Target: a maximum zone-centre phonon frequency without LO shift of 656 cm⁻¹ for GaInO3 (R3c), within 2 cm⁻¹. The setting varied is biaxial strain in the (0001) plane, and the maximum zone-centre phonon frequency without LO shift is calculated with PET-MAD-S 1.6 using UPET. Runs are available only at -0.8, 0, +0.8 and +1.6 %.

First, at −0.8 %: 668 cm⁻¹. The first run used the setting at one end of the range, and its value came out too high. Only settings on one side remain, so +0.8 % is next. It gives 646 cm⁻¹. A straight line through the last two runs reaches the target at about +0.07 %. The nearest available setting is 0 %, which gives 657 cm⁻¹. With 657 cm⁻¹ at 0 %, the target is reached in three runs.

Below is the complete list of runs, kept in the order they were performed.

```
strain (%),"max. phonon at Γ, no LO shift (cm⁻¹)"
-0.8,668
0.8,646
0,657
```